This report tracks a search: we vary the pressure for TiCu (P4/nmm) until its volume per atom reaches 13.937 Å³ within 0.050 Å³, calculating with EAM in LAMMPS 22 Jul 2025. We restrict the search to 0, 2, 4, 6 and 8 GPa, since the setup allows runs at these settings only.

Our first run uses 0 GPa and returns 14.846 Å³. The result so far is too high. Since pressure lowers the volume per atom, the search moves to 4 GPa, which gives 14.338 Å³. The last two runs define a straight line that meets the target at roughly 7.2 GPa. We take 8 GPa, the nearest available setting, and obtain 13.911 Å³. The result matches 13.937 Å³ within the tolerance, and the search stops after three runs.